For NiCu4AgSn2 (Amm2), we want the biaxial strain in the (100) plane at which its mean nearest-neighbour distance equals 2.6741 Å within 0.0005 Å. Runs with MACE-MPA-0 in MACE settle this. Only the settings -0.5, 0, +0.5 and +1 % were available for the calculations.

At +1 %, the first calculation gives 2.6839 Å.

The value so far is too high. Since stretching a crystal usually moves its atoms apart, the next setting should lie on the side that corrects this, so we try 0 %, which gives 2.6792 Å.

We are closer, but not there yet, so we continue in the same direction to -0.5 %, which gives 2.6742 Å.

With this result inside the tolerance, we can stop the search.